This search addresses the pressure at which GeSiC2 (P3m1) attains a volume per atom of 11.103 Å³ (tolerance 0.020 Å³), using VASP at the PBEsol level. No settings other than 0, 2, 4 and 8 GPa were available for the calculations.

At 4 GPa, a value of 10.894 Å³ is obtained. Because pressure lowers the volume per atom and the current value was too low, 2 GPa was chosen for the next run, giving 10.996 Å³. The target is estimated at roughly -0.1 GPa by a straight line through the last two points. The calculation is performed at the nearest available setting, 0 GPa, giving 11.101 Å³. The target of 11.103 Å³ is thus met within the tolerance, and no further runs were required.